To find which of 13 films that contain silicon has a work function within 0.04 eV of 4.92 eV, I calculated the candidates in turn with PBE, using CP2K.

I already had the mean nearest-neighbour distance of every candidate from previous calculations, listed below.

```
candidate        crystal structure                     film  mean nearest-neighbour distance (Å)
Ta5Si4Ge6(0001)                  –  11 Å, Si at the surface                                 2.59
Ti2Al3Si(001)                    –  12 Å, Si at the surface                                 2.72
AlCo2Si2(0001)               P-3m1                    9.3 Å                                 2.32
NiSi(110)                     Pmmn                    8.9 Å                                 2.32
Pt2Si(100)                  I4/mmm                    9.9 Å                                 2.47
LaNiSi2(001)                  Cmcm                    4.1 Å                                 2.51
SiGe2Pb(11-20)                 R3m                    8.3 Å                                 2.52
WSiGe(001)                       –   8 Å, Ge at the surface                                 2.64
TiSiGe(001)                   C2/c                   10.9 Å                                 2.57
Ni3Pt2Si4(111)                   –   9 Å, Pt at the surface                                 2.28
TiVSi4(010)                   Amm2                    3.5 Å                                 2.44
PdIrSi2(100)                Pmn2_1                    3.5 Å                                 2.38
TiAlSi(001)                      –   7 Å, Al at the surface                                 2.55
```

From what we already know about films that contain silicon, a smaller work function usually comes with a larger mean nearest-neighbour distance. That guided the next pick.

The first candidate was PdIrSi2(100). Its work function is 4.64 eV. Too low. Next I took Ni3Pt2Si4(111), whose mean nearest-neighbour distance is smaller (2.28 Å), and got 4.93 eV. That makes this the crystal I was after, matching 4.92 eV closely enough.